At which biaxial strain in the (001) plane would the density of WO3 (ReO3 type) come to 6.577 g/cm³, within 0.030 g/cm³? We answered this with PBE runs in SIESTA. Runs were possible only at -2, -1, 0, +1 and +2 %.

At 0 %, the first result was 6.815 g/cm³. The result so far was too high. It is known that stretching a crystal usually lowers its density, so +2 % was chosen next and gave 6.568 g/cm³. The value was within the tolerance, which ended the search. Interpolated between the runs, 6.577 g/cm³ itself corresponded to about +1.93 %.